The task: find, among 9 crystals that contain nitrogen, a crystal whose effective hole mass is 0.990 mₑ, within 0.060 mₑ. Each candidate gets its own r2SCAN calculation in the unnamed code. The calculations start from crystal structures that PBE has already relaxed.

From earlier calculations, each candidate has the following band gap:

| candidate | structure | band gap (eV) |
|---|---|---|
| Sc7GaN8 | C2/m | 0.61 |
| YSc7N8 | C2/m | 0.38 |
| Mg2Zn2Si4P3N5 | P1 | 2.11 |
| Hf3Ge3N8 | P-6 | 1.90 |
| Sc3Ga2N5 | C2/m | 1.55 |
| Al3Ga2BN6 | Cm | 3.74 |
| Sc2Al3BN6 | Cm | 2.99 |
| Sc7AlN8 | C2/m | 0.50 |
| SiGe4SnN8 | R3m | 1.82 |

Among crystals that contain nitrogen, a larger band gap mostly goes with a larger effective hole mass, according to earlier results. This guides our next pick. Our first choice, Sc7AlN8, yields 0.382 mₑ. The result falls short, so we pick SiGe4SnN8, whose band gap is larger at 1.82 eV. We obtain 0.731 mₑ. Joining the last two results with a straight line, we expect the target near a band gap of 2.80 eV. The nearest candidate left is Sc2Al3BN6, with 2.99 eV. It yields 2.663 mₑ. Linear estimate: a band gap of about 1.98 eV. Among the remaining crystals, Hf3Ge3N8 (1.90 eV) comes nearest, and its result is 1.364 mₑ. With a target of 0.990 mₑ, the results and the search rule bound the band gap below by 1.82 eV and above by 1.90 eV. No untried candidate lies within these bounds, so the search stops after four runs without a result. The closest result is that of SiGe4SnN8, 0.731 mₑ.